I wanted one of 11 phosphorus-doped crystals with a change in volume per atom of 2.66 %, within 0.20 %. The candidates were calculated one by one with PBEsol in the unnamed code.

For each candidate, the distance to the site's neighbours is already available from earlier calculations:

```
candidate    crystal structure                     defect  mean distance to neighbours (Å)
MgGeN2                  Pna2_1  P-doped, cell of 32 atoms                             2.31
TiSiGeSnO8                Imm2  P-doped, cell of 36 atoms                             2.28
LuScSi2O7                   C2  P-doped, cell of 33 atoms                             2.17
AlGa7N8                     Cm  P-doped, cell of 48 atoms                             2.21
Mg2Hg2TeSe3                R3m  P-doped, cell of 32 atoms                             2.47
Ti4C3N                    R-3m  P-doped, cell of 32 atoms                             2.30
Si3Ge2C                     Cm  P-doped, cell of 36 atoms                             2.37
Mg2Zn3Te5                  R3m  P-doped, cell of 40 atoms                             2.46
Zn2TeSe                     P2  P-doped, cell of 24 atoms                             2.32
Zr2W2C3                    R3m  P-doped, cell of 28 atoms                             2.42
TiS                  NiAs type  P-doped, cell of 36 atoms                             2.45
```

For phosphorus-doped crystals, earlier results suggest that those with a larger distance to the site's neighbours mostly have a smaller change in volume per atom. That helps narrow down which candidate to try. I started with P-doped LuScSi2O7, which gives 3.25 %. That's above the target. Next is P-doped AlGa7N8, whose distance to the site's neighbours is larger at 2.21 Å, and it gives 2.63 %. It's within the tolerance, so this is the one. Total: two runs.